Which of 11 crystals of the NiAs type has a density of 8.48 g/cm³, within 0.30 g/cm³? The density is calculated for one candidate at a time, with vdW-DF-cx in SIESTA 5.4.2. For every candidate, the mean atomic mass is known in advance and given below.

```
candidate  mean atomic mass (u)
ZrTe                     109.41
CuSn                      91.13
MoN                       54.98
TiS                       39.96
PtTe                     161.34
AlRu                      64.03
CoTe                      93.27
ZnS                       48.72
PtGe                     133.86
SiGe                      50.36
TiAl                      37.42
```

Earlier results indicate that, for crystals of the NiAs type, the density is mostly higher where the mean atomic mass is higher. The choice of candidates follows this pattern. Calculating ZnS first gives a density of 5.00 g/cm³. To bring the value up, the search moves to a higher mean atomic mass. With 93.27 u, CoTe is chosen, and it gives 8.86 g/cm³. A linear estimate from the last two results places the target near a mean atomic mass of 88.88 u. The closest remaining candidate is CuSn (91.13 u), which yields 8.03 g/cm³. No match was found. The expected mean atomic mass lies between 91.13 u and 93.27 u, based on the results collected and on the rule that steered the search. None of the candidates not yet tried falls inside this interval. The one that came closest was CoTe, with 8.86 g/cm³.